# Screening crystals of space group Immm for a given maximum zone-centre phonon frequency without LO shift

Which of 8 crystals of space group Immm has a maximum zone-centre phonon frequency without LO shift of 736.8 cm⁻¹, within 10.0 cm⁻¹? The maximum zone-centre phonon frequency without LO shift is calculated with HISS in the unnamed code, one candidate at a time.

The table below gives the volume per atom of every candidate. These values come from earlier calculations.

```
candidate,volume per atom (Å³)
Y2TaN3O,13.4
Nb2PtSi2,15.0
La2TaN3O,14.6
Nb2CoSi2,13.7
HfTi2C3,10.8
Au2Pt,16.6
Sc2TaN3O,12.4
Ti2VC3,9.4
```

The choice follows a trend seen in earlier results for crystals of space group Immm. Those with a larger volume per atom mostly have a lower maximum zone-centre phonon frequency without LO shift.

The search begins with HfTi2C3, which gives a maximum zone-centre phonon frequency without LO shift of 719.3 cm⁻¹.

The result is too low. We turn to a smaller volume per atom and choose Ti2VC3 (9.4 Å³). It yields 743.8 cm⁻¹.

The crystal matches the target within the tolerance. The search ends.